**A search over the share of Zn replaced by Mg for a desired volume per atom in Zn2CdO3 (R3)**

For Zn2CdO3 (R3), the share of Zn replaced by Mg is to be found at which the volume per atom equals 13.040 Å³ within 0.020 Å³. To this end, a series of calculations is performed in SIESTA with PBEsol. Runs were possible at 0, 25, 50, 75 and 100 % only, and the discussion below is confined to these settings.

The first calculation, at 100 %, gives 13.335 Å³. With the initial run placed at the end of the range and its result lying above the target, every remaining candidate setting lies on a single side. Of these, 50 % is taken next, and it gives 13.129 Å³.

The straight line defined by the last two results crosses the target at roughly 28 %. The run at 25 %, the nearest setting, gives 13.030 Å³. With this result, the target of 13.040 Å³ is met within the tolerance, and the search concludes after three runs.